The aim of this search is a minimum direct gap of 1.29 eV within 0.04 eV among 10 crystals that contain sulfur. The minimum direct gap of each candidate was calculated individually with WC in Quantum ESPRESSO. The structures used here are those obtained from an earlier relaxation with r2SCAN. The table below gives the known mean atomic mass for every candidate.

```
candidate   structure  mean atomic mass (u)
GeBi2Te2S2         Cm                115.70
Zn4CdS5           R3m                 53.42
Zn2SeS            R3m                 60.45
BeAg2GeS4         I-4                 53.20
VCu3SeS3          R3m                 52.09
CdS          wurtzite                 72.23
RbS3Cl            R3m                 43.42
Zr3HfS8         P-4m2                 59.05
GaInS3           C2/m                 56.14
ZnS            P6_3mc                 48.72
```

Earlier results for crystals that contain sulfur show that those with a higher mean atomic mass mostly have a smaller minimum direct gap. I used this to guide the choice of the next candidate.

Starting with GeBi2Te2S2, I obtain 0.31 eV. To raise the result, I turned to Zn2SeS, which has a lower mean atomic mass of 60.45 u. Its result is 1.30 eV. Zn2SeS meets the target with 1.30 eV, after two runs.